### Target volume per atom for CsCuBr3 (C222_1): scan of biaxial strain in the (010) plane

At which biaxial strain in the (010) plane does the volume per atom of CsCuBr3 (C222_1) reach 30.777 Å³ within 0.050 Å³? Determined by calculations with r2SCAN in VASP. Only the settings -1.5, -1, -0.5 and 0 % are available for runs.

The first run, at -0.5 %, gives 31.174 Å³. As stretching a crystal usually gives it more volume, a value that is too high points to -1 %. That run gives 30.921 Å³. A straight line through the last two results points to about -1.28 %. The nearest setting, -1.5 %, gives 30.690 Å³. Neither -1.5 % nor -1 %, the two settings whose results enclose 30.777 Å³, is within tolerance. -1.5 % is closer, giving 30.690 Å³. A straight line between them places the target at approximately -1.31 %.